At which strain along [100] under uniaxial stress does the band gap of TiO2 (I4_1/amd) reach 3.551 eV, within 0.005 eV? Calculations with DD-PBE0 in VASP 6.6.1 are used to answer this. Before these calculations, all structures were relaxed with r2SCAN. Calculations are available at -0.75, 0, +0.75 and +1.5 % and at no other settings.

The search opens with a run at +1.5 %, which gives 3.527 eV.

Since the first run sat at a limit of the range and undershot, the remaining candidates all lie on one side. Of these, +0.75 % comes next, with a result of 3.552 eV.

The target of 3.551 eV is thereby met within the tolerance, after two runs in all.

Between the calculated points, interpolation gives about +0.780 % as the setting for exactly 3.551 eV.